# Locating a chosen density of states near the Fermi level among crystals that contain hafnium

Among 12 crystals that contain hafnium, we look for one whose density of states near the Fermi level comes to 0.14 states/eV per atom, allowing 0.03 states/eV per atom. The density of states near the Fermi level is obtained with LDA in Elk, candidate by candidate. For the structures themselves, a prior relaxation with r2SCAN was used. Already available for all candidates is the mean atomic mass, listed in the following table.

| candidate | structure | mean atomic mass (u) |
|---|---|---|
| Li5HfAs2N | P4/mmm | 41.9 |
| HfN | zinc blende | 96.2 |
| Hf2TiC3 | I4/mmm | 73.5 |
| HfAlCoCu | Pmm2 | 82.0 |
| HfCu2 | I4/mmm | 101.9 |
| HfRh3 | Cu3Au type | 121.8 |
| HfN | rock salt | 96.2 |
| Hf2NbMoN4 | P-6m2 | 75.2 |
| HfSi | Cmcm | 103.3 |
| ZrHfN2 | R-3m | 74.4 |
| ZrHf2WC4 | C2/m | 85.0 |
| Hf2N | CdI2 type | 123.7 |

Within crystals that contain hafnium, earlier results show the density of states near the Fermi level mostly rising as the mean atomic mass does, so that a higher mean atomic mass points to a higher density of states near the Fermi level. This guides the selection. A first calculation, for HfRh3, yields a density of states near the Fermi level of 0.89 states/eV per atom. Since the value exceeds the target, the search moves to Li5HfAs2N, whose mean atomic mass of 41.9 u is lower. Its result is 0.10 states/eV per atom. With the last value too low, Hf2TiC3 is taken next, as its mean atomic mass (73.5 u) is higher. The calculation yields 0.14 states/eV per atom. This crystal is the one sought, and the search ends after three runs.